**Looking through sheets that contain gallium for the required band gap**

This search covers 11 sheets that contain gallium. The target is a band gap of 3.79 eV, with a tolerance of 0.09 eV, and I calculate the candidates singly with PBE+D3(BJ) in GPAW 26.7.0.

Here are the known values of the mean nearest-neighbour distance for the candidates, taken from earlier calculations.

| candidate | form | mean nearest-neighbour distance (Å) |
|---|---|---|
| AlGaCl6 | 2 layers | 2.34 |
| GaSbSe2S | parallel, Se over Se | 2.63 |
| Ga2In2TeSe3 | 2 layers | 2.55 |
| GaTe | turned 180°, Te over a hollow | 2.57 |
| GaInTeSe | 4 layers | 2.63 |
| GaIn2S4 | single layer | 2.46 |
| Ga4SeS3 | 3 layers | 2.38 |
| GaInSe3 | 2 layers | 2.51 |
| GaTeCl | 3 layers | 2.37 |
| NbGaSe2S2 | single layer | 2.44 |
| GaS | parallel, S over S | 2.36 |

For sheets that contain gallium, the band gap is mostly smaller where the mean nearest-neighbour distance is larger, according to earlier results. This guided my choice. First I calculated NbGaSe2S2, and the band gap is 0.00 eV. The value is too low. So the next pick is AlGaCl6, whose mean nearest-neighbour distance is smaller, at 2.34 Å. It gives 3.80 eV. This crystal is the one that matches the target of 3.79 eV, so the search is complete.